My aim in this section is to find the biaxial strain in the (0001) plane at which AlB2PN2 (P3m1) attains a mean nearest-neighbour distance of 1.650 Å, to within 0.001 Å. The calculations were done with r2SCAN, using GPAW. The available data are limited to the settings -1.5, -0.75, 0, +0.75 and +1.5 %.

At 0 %, the starting point, the result is 1.653 Å. It is known that stretching a crystal usually moves its atoms apart. With the current value too high, this points me towards -0.75 %, where the result is 1.650 Å. With this result inside the tolerance, no further runs are needed. The search took two runs.